The question for La2CdMoO6 (R-3) is at which biaxial strain in the (0001) plane its volume per atom reaches 13.939 Å³, within 0.020 Å³. We answer it with MACE-MPA-0 calculations in MACE 0.3.16. Only the settings -3, -2, -1 and 0 % are available for runs.

The search begins at 0 %, with a result of 14.336 Å³. Our current value was too high. Physics helps here: stretching a crystal usually gives it more volume. That fixes the side of the next setting, -2 %, and the run there gave 14.065 Å³. Taking a straight line through the last two runs, we expect the target near -2.9 %. The run at -3 %, the nearest setting available, gives 13.935 Å³. That meets the target of 13.939 Å³ within the tolerance, which ends the search after three runs.